To find the share of Si replaced by Bi that brings the mean nearest-neighbour distance of Si (Pm-3m) to 3.21 Å (within 0.02 Å), a series of PBEsol calculations was run in VASP. Runs are available only at 0, 25, 62.5, 87.5 and 100 %.

A first calculation at 0 % returns 2.51 Å.

The first run used the setting at one end of the range, and its value came out too low. Only settings on one side remain, so 62.5 % is next. It gives 3.00 Å.

A straight line through the last two runs reaches the target at about 89 %. The nearest available setting is 87.5 %, which gives 3.16 Å.

Drawing a straight line through the last two results puts the target near 95 %. At 100 %, the nearest setting available, the result is 3.22 Å.

This lies within tolerance of the target of 3.21 Å, and the search ends after four runs.